## A target maximum zone-centre phonon frequency without LO shift among crystals that contain cadmium

The goal is to find, among 13 crystals that contain cadmium, a crystal whose maximum zone-centre phonon frequency without LO shift is 191.5 cm⁻¹ to within 10.0 cm⁻¹. The maximum zone-centre phonon frequency without LO shift was computed with LDA in SIESTA, candidate by candidate. For each candidate, the bulk modulus is already available from earlier calculations:

| candidate | bulk modulus (GPa) |
|---|---|
| CdCoO2 (P-4m2) | 130.9 |
| ZnCdO2 (P4/mmm) | 182.9 |
| MgCdHgSe3 (P3m1) | 56.1 |
| ZnCdHgSe3 (P3m1) | 66.5 |
| Cd3Te2Se (Imm2) | 49.8 |
| Cd3Te2Se (I-4m2) | 51.8 |
| InCdBiTe (R3m) | 45.1 |
| ZnCdSn2O4 (P4/mmm) | 140.0 |
| Cs2CdPbI6 (Fm-3m) | 25.3 |
| InCdAsTe (R3m) | 54.8 |
| Mg2Cd2TeSe3 (P3m1) | 49.8 |
| Zn3CdCl8 (R-3m) | 30.5 |
| LiCdPtSn (F-43m) | 111.8 |

Looking at earlier results for crystals that contain cadmium, those with a higher bulk modulus tend to have a higher maximum zone-centre phonon frequency without LO shift. I used that to pick candidates. The first candidate is InCdBiTe, and its maximum zone-centre phonon frequency without LO shift comes out at 164.4 cm⁻¹. Too low means going to a higher bulk modulus. For MgCdHgSe3 (bulk modulus 56.1 GPa) the result is 289.9 cm⁻¹. That's too high, so next is a crystal with a lower bulk modulus: Cd3Te2Se (Imm2), at 49.8 GPa. It gives 195.6 cm⁻¹. It's within the tolerance, so this is the one. Total: three runs.